Controlling the shortest interatomic distance of SbAs (zinc blende) with the pressure: a worked exercise

The shortest interatomic distance of SbAs (zinc blende) depends on the pressure. We look for the pressure at which it equals 2.84 Å, within 0.01 Å. All runs use PBE in the unnamed code. The calculations are limited to the settings -2, -1, 0, 1.8, 4.2, 9, 18, 30, 45 and 60 GPa.

Start with a run at -2 GPa. This gives 2.89 Å.
We have a value that is too high. It is known that pressure usually brings the atoms closer together. That points the search toward 4.2 GPa. With 4.2 GPa we obtain 2.75 Å.
A linear estimate from the last two runs gives about 0.2 GPa. The nearest setting we can use is 0 GPa. There the value is 2.83 Å.
The tolerance is met. The search took three runs.

The table that follows repeats each run described above. The runs are given in the order in which they were made.

\begin{tabular}{lr}
\hline
pressure (GPa) & shortest distance (Å) \\
\hline
-2 & 2.89 \\
4.2 & 2.75 \\
0 & 2.83 \\
\hline
\end{tabular}